### Finding the pressure that gives W2Te3Se (P-3m1) a target mean nearest-neighbour distance

To find the pressure at which W2Te3Se (P-3m1) has a mean nearest-neighbour distance of 2.656 Å (within 0.001 Å), I ran a series of r2SCAN+D3(BJ) calculations in the unnamed plane-wave code. The available settings are limited to 0, 1, 2 and 4 GPa, so the answer has to be taken from among these.

At 0 GPa, the calculation gives 2.661 Å. Because pressure usually brings the atoms closer together, and the current value is too high, the appropriate next step is 1 GPa. The run there gives 2.656 Å. With the result inside the tolerance, the search stops at this point.